# Screening crystals of space group R-3m by Fermi velocity

The task is to find which of 9 crystals of space group R-3m has a Fermi velocity of 2.97 ×10⁵ m/s, give or take 0.20 ×10⁵ m/s. Each candidate is calculated in turn with PBEsol, using GPAW. The starting point is the mean nearest-neighbour distance of each candidate, which earlier calculations have already supplied:

```
candidate  mean nearest-neighbour distance (Å)
LaCu2Si                                   2.56
Hf2C                                      2.26
NbMo3                                     2.73
Ti2C                                      2.10
GaInAs2                                   2.70
InPb                                      3.38
YTaC2                                     2.29
Zr2C                                      2.28
V2SiC                                     2.16
```

Among crystals of space group R-3m, a larger mean nearest-neighbour distance has mostly gone together with a higher Fermi velocity in earlier results, and the search makes use of this. The first candidate is YTaC2, whose Fermi velocity comes out at 5.65 ×10⁵ m/s. This is too high, so the next candidate should have a smaller mean nearest-neighbour distance: Ti2C, with 2.10 Å. It gives 2.95 ×10⁵ m/s. The search stops at Ti2C, whose result of 2.95 ×10⁵ m/s meets the target, after two runs.